This section determines the biaxial strain in the (001) plane for which the density of BaZnPdAs2 (C2/m) is 6.58 g/cm³ within 0.02 g/cm³. All runs use PBE in GPAW. Runs are available at 0, +0.8, +1.6 and +2.4 % and at no intermediate or further settings.

The run at 0 % is the first and gives 6.70 g/cm³. Because stretching a crystal usually lowers its density, a value that is too high indicates which side to search. The next setting was +1.6 %, and the result was 6.55 g/cm³.

The next setting, +0.8 %, lies between 0 % and +1.6 %, where the results are on either side of the target. It gives 6.63 g/cm³. Since +0.8 % and +1.6 % are neighbours and their results bracket 6.58 g/cm³ without either falling within the tolerance, no setting satisfies the search. The nearest result, 6.55 g/cm³, belongs to +1.6 %. By linear interpolation the target would be reached at about +1.30 %.